**A search of crystals of three elements for a specified maximum zone-centre phonon frequency without LO shift**

Among 11 crystals of three elements, we look for a maximum zone-centre phonon frequency without LO shift of 351.7 cm⁻¹, within 20.0 cm⁻¹, by computing one candidate at a time with PBE in CP2K. For each candidate, the mean nearest-neighbour distance is known from earlier calculations, as the following table shows.

```
candidate  structure  mean nearest-neighbour distance (Å)
GaAlSb2         P3m1                                 2.70
AlAgTe2         R-3m                                 2.90
ScTaO4          Cmmm                                 2.00
TiVC2         P4/mmm                                 2.11
GaAlN2           R3m                                 1.92
AlNi2Mo      Heusler                                 2.56
KAuBr2         P-3m1                                 3.04
HfVN2          P-6m2                                 2.14
ScAuTe2          R3m                                 2.79
TaNbBi2         Imm2                                 2.90
NiCuSn2        P-6m2                                 2.62
```

The choice of candidates follows a trend seen in earlier results for crystals of three elements. In these, a larger mean nearest-neighbour distance usually comes with a lower maximum zone-centre phonon frequency without LO shift.

We start with GaAlN2 and obtain a maximum zone-centre phonon frequency without LO shift of 692.3 cm⁻¹.

This is too high, so we turn to a crystal with a larger mean nearest-neighbour distance: AlNi2Mo, with a mean nearest-neighbour distance of 2.56 Å, gives 296.3 cm⁻¹.

The result lies below the target, which points to HfVN2 with its smaller mean nearest-neighbour distance of 2.14 Å. It yields 641.8 cm⁻¹.

The search ends here without a match. Taken together with the rule that guides the search, the results so far place the wanted crystal at a mean nearest-neighbour distance between 2.14 Å and 2.56 Å, yet none of the untried candidates lies in that range. The closest result is that of AlNi2Mo, with 296.3 cm⁻¹.